# Matching a required elastic constant C11 among crystals of two elements

Of 13 crystals of two elements, one is sought whose elastic constant C11 comes to 101.42 GPa, within 10.00 GPa. Each candidate is calculated in turn with CHGNet 0.3.0 in the chgnet package.

Earlier calculations give the mean nearest-neighbour distance of each candidate:

```
candidate	structure	mean nearest-neighbour distance (Å)
LaSb	rock salt	3.265
GaNi3	Cu3Au type	2.527
Gd2O3	R-3c	2.280
NiSi2	fluorite	2.337
SiO2	P3_121	1.624
NbN	I4_1md	2.245
NbRu3	Cu3Au type	2.769
PbS	rock salt	3.006
YP	rock salt	2.838
YAs	rock salt	2.914
GaP	wurtzite	2.381
ZrN	rock salt	2.307
WO3	P4/nmm	1.883
```

Earlier results for crystals of two elements show that those with a larger mean nearest-neighbour distance mostly have a lower elastic constant C11. This guides the choice among the candidates.

For the first candidate, WO3, the elastic constant C11 comes out as 296.96 GPa. The value is too high. With a larger mean nearest-neighbour distance of 2.381 Å, GaP is next and gives 116.57 GPa. The result is too high. A crystal with a larger mean nearest-neighbour distance follows, GaNi3 at 2.527 Å, and gives 200.27 GPa. The rule of thumb fails for GaNi3, whose result moved away from the target. The mean nearest-neighbour distance does not settle the matter alone. To lower the result, a crystal with a larger mean nearest-neighbour distance is taken: NbRu3 (2.769 Å). Its result is 240.56 GPa. The result for NbRu3 moved away from the target, against the rule of thumb, so the mean nearest-neighbour distance is not all that counts. Since the value lies above the target, PbS is chosen next for its larger mean nearest-neighbour distance of 3.006 Å. It yields 37.49 GPa. By a linear estimate, the target lies at a mean nearest-neighbour distance of about 2.931 Å. The next candidate is YAs, nearest at 2.914 Å, with a result of 107.39 GPa. This crystal meets the target of 101.42 GPa within the tolerance and is the one that was looked for.